For 12 crystals of three elements, the formation energy is not yet known. The crystal that reaches -0.748 eV/atom, within 0.100 eV/atom, is located by calculating the candidates successively with SevenNet-0 in SevenNet.

Earlier calculations provide the mean nearest-neighbour distance for every candidate. These values are given in the following table.

| candidate | structure | mean nearest-neighbour distance (Å) |
|---|---|---|
| Ca2TeO5 | C2/c | 2.05 |
| CsCu2Cl3 | Cmcm | 2.55 |
| BiAsSe | Pnma | 2.76 |
| AlCoAg | P3m1 | 2.54 |
| TlCuF4 | R-3m | 2.08 |
| CaPd2Ge2 | I4/mmm | 2.69 |
| Ta2CrC3 | Immm | 2.18 |
| MnCo2Ni | P3m1 | 2.45 |
| ZnSnO2 | P3m1 | 2.08 |
| HfNb2O6 | P4_2/mnm | 2.04 |
| TiSiO4 | I4_1md | 1.80 |
| HfSn3F10 | Pmmm | 2.32 |

The choice follows a trend seen in earlier results for crystals of three elements, in which a larger mean nearest-neighbour distance mostly goes with a higher formation energy.

The search begins with CsCu2Cl3. Its formation energy is calculated to be -1.036 eV/atom.

A larger mean nearest-neighbour distance is called for, as the last value was too low. For CaPd2Ge2, with a mean nearest-neighbour distance of 2.69 Å, the calculation gives -0.721 eV/atom.

This crystal therefore meets the requirement, and the search ends.